The question here is at which pressure the lattice parameter c of Ta6CN5 (P2/m) reaches 7.5600 Å, to within 0.0020 Å. We answer it with PBEsol calculations in Quantum ESPRESSO. Runs were not possible at arbitrary settings. We could use 0, 1.5, 3 and 6 GPa and no others.

A first run at 0 GPa returns 7.5839 Å. The result so far is too high. Since pressure usually shortens the lattice parameters, the next setting should lie on the side that corrects this, so we ran 3 GPa, which gave 7.5605 Å. This meets the target within the tolerance, and the search stops here. All together, two runs were made.